# CsInO2 (P6_3/mmc): lattice parameter a against pressure

Aim: find the pressure at which CsInO2 (P6_3/mmc) has a lattice parameter a of 3.38 Å (tolerance 0.01 Å). Method: PBEsol, run in VASP 6.6.1. Only 0, 4, 8 and 16 GPa can be run, and nothing else is available.

Run 1, at 0 GPa, gives 3.42 Å.
The result is too high, and pressure usually shortens the lattice parameters. Moved to 8 GPa accordingly, which gives 3.34 Å.
A straight line through the last two runs reaches the target at about 4.0 GPa. Nearest available setting is 4 GPa, which gives 3.38 Å.
Inside the tolerance, so search finished. Total: three runs.